### The strain along [001] under uniaxial stress required for a chosen volume per atom in TiSnPb2O6 (P4mm)

At which strain along [001] under uniaxial stress does the volume per atom of TiSnPb2O6 (P4mm) come to 12.63 Å³, to within 0.01 Å³? We answer this question with LDA calculations in VASP. Calculations are available only at the following settings: -3.6, -2.4, -1.2 and 0 %.

At 0 %, the initial run gives 12.79 Å³. As the value found so far is too high and stretching a crystal usually gives it more volume, the search continues with −1.2 %. The result at this setting is 12.71 Å³.

A linear estimate from the last two results places the target near −2.4 %. We therefore run at −2.4 %, the nearest setting available, and obtain 12.63 Å³. This lies within the tolerance of the target, and the search ends here after three runs.